**The thickness of a film with (100) faces that gives Mg3Zn2O5 (C2/m) a chosen electron affinity**

The target is an electron affinity of 4.94 eV for Mg3Zn2O5 (C2/m), within 0.02 eV. The setting to vary is thickness of a film with (100) faces. Each run uses HSE06+D4 in the unnamed plane-wave code. These calculations used fixed structures. They had been relaxed earlier with r2SCAN. The settings at which a calculation may be performed are restricted to 4.3, 8.6, 12.9 and 17.3 Å.

The search begins at 8.6 Å. There the value is 4.85 eV. Too low so far. One point cannot show the trend. The next run is at 4.3 Å, and it gives 4.95 eV. The target is met within the tolerance. That ends the search after two runs.